Calculations with r2SCAN in VASP are used to find the pressure that brings the lattice parameter a of Cs3YBr6 (Fm-3m) to 11.717 Å within 0.050 Å. Only the following settings can be evaluated: 0, 1.5, 3 and 6 GPa.

An initial run is made at 0 GPa and gives 12.317 Å.

With the result too high, the next setting is chosen on the side indicated by physics: pressure usually shortens the lattice parameters. The run at 3 GPa returns 11.726 Å. The result agrees with the target of 11.717 Å within the tolerance, so no further runs are needed.